We look for a crystal among 15 crystals of three elements whose band gap is 2.1 eV, to within 0.2 eV. Candidates are calculated one by one with PBEsol in Quantum ESPRESSO. The mean nearest-neighbour distance of each candidate is known from earlier calculations and is listed below.

<table>
<tr><th>candidate</th><th>mean nearest-neighbour distance (Å)</th></tr>
<tr><td>HfTi3O8 (Immm)</td><td>1.96</td></tr>
<tr><td>ScAlIr2 (P4/mmm)</td><td>2.67</td></tr>
<tr><td>Sr2IN (R-3m)</td><td>2.83</td></tr>
<tr><td>Zr2ZnCu3 (P-3m1)</td><td>2.64</td></tr>
<tr><td>Li2ZrF6 (P-31m)</td><td>2.02</td></tr>
<tr><td>NaLi2H3 (P-3m1)</td><td>2.11</td></tr>
<tr><td>Mg2Ge3O8 (C2/m)</td><td>1.90</td></tr>
<tr><td>NbAg3S4 (P-43m)</td><td>2.40</td></tr>
<tr><td>ScAlO3 (Imma)</td><td>1.92</td></tr>
<tr><td>Zr2N2O (I4/mmm)</td><td>2.03</td></tr>
<tr><td>LiMnF3 (P2_13)</td><td>1.96</td></tr>
<tr><td>LaAlS3 (R-3c)</td><td>2.47</td></tr>
<tr><td>NaSi2N3 (Cmc2_1)</td><td>1.83</td></tr>
<tr><td>Sn2OF5 (C2/m)</td><td>2.01</td></tr>
<tr><td>NaYPd10 (P6/mmm)</td><td>2.70</td></tr>
</table>

Among crystals of three elements, a larger mean nearest-neighbour distance has mostly gone with a smaller band gap in earlier results. We use this to pick the next candidate.

1. Starting with NbAg3S4, we obtain 1.7 eV.
2. Since the value falls short of the target, Zr2N2O was taken next because of its smaller mean nearest-neighbour distance of 2.03 Å. The result is 1.5 eV.
3. This did not go as the rule of thumb suggested: Zr2N2O is further from the target. The mean nearest-neighbour distance is only part of the picture, so we continue. Since the value falls short of the target, Mg2Ge3O8 was taken next because of its smaller mean nearest-neighbour distance of 1.90 Å. The result is 3.3 eV.
4. From a linear estimate based on the last two results, the target should lie at a mean nearest-neighbour distance of roughly 1.99 Å. We take Sn2OF5, whose mean nearest-neighbour distance of 2.01 Å is nearest, and get 1.8 eV.
5. Too low. Moving to a smaller mean nearest-neighbour distance, the search takes HfTi3O8, at 1.96 Å, which returns 2.0 eV.

The search therefore ends with this crystal.